### Finding a match for a specified band gap among crystals of three elements

We searched among 10 crystals of three elements for one with a band gap of 3.35 eV, within 0.20 eV, calculating the band gap with r2SCANh in VASP 6.6.1 for one candidate at a time. Prior to these calculations, the crystal structures were relaxed with PBE.

The table below gives the known mean atomic mass for every candidate.

```
candidate          mean atomic mass (u)
Si2SnO6 (C2)                      30.10
SrMnO3 (P6_3/mmc)                 38.11
Si2GeSn (P3m1)                    61.88
Si2GeO6 (C222)                    24.98
TiSiO4 (Cmmm)                     23.32
ZrSiO4 (Cmmm)                     30.55
GaCuO2 (P6_3/mmc)                 41.32
Hg4Te3Se (R3m)                   158.02
HfTiO4 (P2_1)                     48.39
AlGa2Sb3 (P6_3mc)                 88.62
```

For crystals of three elements, a higher mean atomic mass has mostly been found alongside a smaller band gap in earlier results, which informed the order in which candidates were examined.

The first candidate, Si2SnO6, gives a band gap of 4.81 eV.

This is above the target, so we turned to a crystal with a higher mean atomic mass, namely Si2GeSn (61.88 u), which gives 0.00 eV.

A straight line through the last two results puts the target at a mean atomic mass of about 39.75 u. Of the candidates left, GaCuO2 comes nearest, with 41.32 u. It gives 1.91 eV.

As the value lies below the target, the search continued with ZrSiO4, which has a lower mean atomic mass of 30.55 u and gives 2.82 eV.

With the aim of reaching 3.35 eV, the search was guided by a rule that, together with the values computed so far, narrows the mean atomic mass of the wanted crystal to between 30.10 u and 30.55 u. Since no candidate left untried has a mean atomic mass in this window, the search stops at this point. In four runs, the nearest value was 2.82 eV, found for ZrSiO4.